### Selection among crystals that contain zinc by effective hole mass

The target is an effective hole mass of 0.680 mₑ, with a tolerance of 0.050 mₑ, and the candidates are 10 crystals that contain zinc. Their effective hole mass is calculated individually with PBE+D3(BJ) in GPAW.

The following table lists the candidates together with their minimum direct gap, taken from earlier calculations.

| candidate | structure | minimum direct gap (eV) |
|---|---|---|
| Zn3Bi2S2Cl8 | C2/m | 2.793 |
| ZnSn2O3 | P2_1/m | 0.854 |
| ZnPb3O4 | P4mm | 1.768 |
| ZnBeTeSe | P3m1 | 1.448 |
| MgZn2Te3 | P6_3mc | 1.447 |
| Sc2Zn2S5 | P-3m1 | 1.729 |
| Zn2TeS | P3m1 | 0.323 |
| Zn2PI | R3m | 0.862 |
| ZnSn2O3 | Cmm2 | 1.329 |
| ZnHgS2 | P3m1 | 0.496 |

Within crystals that contain zinc, those with a larger minimum direct gap have in earlier results mostly shown a larger effective hole mass. The next candidate is chosen with this in mind. The first candidate is ZnHgS2, whose effective hole mass comes out as 0.218 mₑ. Being below the target, the result points to a crystal with a larger minimum direct gap. For Zn2PI, with 0.862 eV, the calculation gives 0.232 mₑ. The value lies below the target. Choosing a larger minimum direct gap, the next candidate is MgZn2Te3 at 1.447 eV, giving 0.277 mₑ. Too low a result calls for a larger minimum direct gap. The candidate Sc2Zn2S5, at 1.729 eV, gives 1.029 mₑ. A linear estimate from the last two results puts the target near a minimum direct gap of 1.598 eV. The closest remaining candidate is ZnBeTeSe, with 1.448 eV, which yields 0.334 mₑ. The search ends without a match. Judging by the results so far and by the rule that guided the search, the wanted crystal should have a minimum direct gap between 1.448 eV and 1.729 eV, yet none of the untried candidates falls in that interval. The closest result was that of ZnBeTeSe, at 0.334 mₑ.